Which of the point defects in crystals that contain tungsten has the substitution energy I need

This page records a search among 11 point defects in crystals that contain tungsten for a substitution energy of 1.50 eV (tolerance 0.10 eV). Calculations were done one by one with PBEsol in VASP.

The table below gives the change in volume per atom of each candidate, taken from earlier calculations.

| candidate | crystal structure | defect | change in volume (%) |
|---|---|---|---|
| WO3 | P4/nmm | Mo-doped, −1% biaxial strain in the (001) plane, cell of 32 atoms | 0.2 |
| TiWCS | P-6m2 | Mo-doped, cell of 32 atoms | 0.0 |
| HfWO4 | Cmmm | Mo-doped, cell of 24 atoms | 0.6 |
| NiWO4 | P2/c | Cu-doped, cell of 24 atoms | 0.3 |
| NbWSi3C5 | P3m1 | Ta-doped, cell of 40 atoms | 0.0 |
| HfTiW2O8 | Cmmm | F-doped, cell of 24 atoms | 1.2 |
| GaW3 | Pm-3n | Pb-doped, cell of 32 atoms | 1.6 |
| Ta3WMo3 | R3m | Nb-doped, −2.25% biaxial strain in the (0001) plane, cell of 28 atoms | 0.0 |
| TiTaWN3 | P3m1 | O-doped, cell of 24 atoms | 0.4 |
| TaWCN | Pmm2 | Se-doped, cell of 32 atoms | 3.5 |
| WSiGe | I4mm | Sb-doped, cell of 27 atoms | 2.0 |

Earlier results for point defects in crystals that contain tungsten show that those with a larger change in volume per atom mostly have a higher substitution energy. I used this to guide the choice. For Ta-doped NbWSi3C5, the first one I calculated, the substitution energy is -0.08 eV. Too low. I moved to F-doped HfTiW2O8, whose change in volume per atom is larger at 1.2 %, and got 0.02 eV. To bring the value up I chose Sb-doped WSiGe, with a larger change in volume per atom (2.0 %). It gives 1.56 eV. That matches the target of 1.50 eV within the tolerance, so this crystal is the one, found after three runs.